The question addressed here is what pressure gives Bi2Sb2Se3S3 (R3m) a volume per atom of 25.85 Å³, to within 0.10 Å³. Each step is a calculation with PET-OMat-S+D3(BJ), carried out in UPET 0.3.1. The available settings are limited to 0, 1, 2, 3 and 4 GPa.

A first calculation at 0 GPa returns 26.10 Å³. The value so far is too high. Since pressure lowers the volume per atom, the next run used 1 GPa, which gave 25.42 Å³. No setting meets the target. The results for the neighbouring settings 0 GPa and 1 GPa lie either side of 25.85 Å³, but neither falls within the tolerance. The closer of the two is 0 GPa, at 26.10 Å³, and a straight line between them reaches 25.85 Å³ at about 0.4 GPa.